The question is at which biaxial strain in the (11-20) plane the mean nearest-neighbour distance of Si4GeSnC4 (P3m1) reaches 1.984 Å, to within 0.002 Å. We answer it by calculation with GFN1-xTB in tblite 0.8.0. The calculations are limited to a fixed set of settings, namely -1.6, -0.8, 0, +0.8 and +1.6 %, and no values in between are available.

Starting at 0 %, we find 1.977 Å.

The value so far is too low. Since stretching a crystal usually moves its atoms apart, the next setting should lie on the side this indicates, and so we take +0.8 %, which gives 1.984 Å.

This result is within the tolerance, so the search is finished.